The task is to find the biaxial strain in the (100) plane at which the in-plane stress of TaNbRu6 (P4/mmm) reaches 2.115 GPa, within 0.500 GPa. We answer this with PET-OMat-S calculations in UPET 0.3.1. Calculations are limited to this set: -1.5, -0.75, +0.75 and +1.5 %.

At +1.5 %, our first calculation gives 4.304 GPa. A value that is too high has to be corrected, and because more stretching needs more tensile stress, the correction means going to −0.75 %. That run gives −2.465 GPa.

From the last two runs, a linear estimate puts the target at roughly +0.77 %. We run at +0.75 %, as close as we can get, and obtain 2.227 GPa. The result lies within the tolerance, which completes the search.

The table below lists every run described above, in the order in which it was made.

```
strain (%)  in-plane stress (GPa)
1.5                         4.304
−0.75                      −2.465
0.75                        2.227
```